# Adjusting strain along [100] under uniaxial stress to obtain a given density for La2I3Cl3 (Amm2)

I want to find the strain along [100] under uniaxial stress at which La2I3Cl3 (Amm2) has a density of 5.029 g/cm³, within 0.004 g/cm³. For this, I run PBE+D3(BJ) calculations in the unnamed code. The set of settings I can compute is fixed to -1.5, -0.75, 0, +0.75 and +1.5 %, and no other setting can be checked.

I begin with a run at 0 % and obtain 5.052 g/cm³.

The last run left the value too high. Given that stretching a crystal usually lowers its density, the next setting should be +0.75 %. With it I get 5.031 g/cm³. The result lies within the tolerance. I end the search after two runs.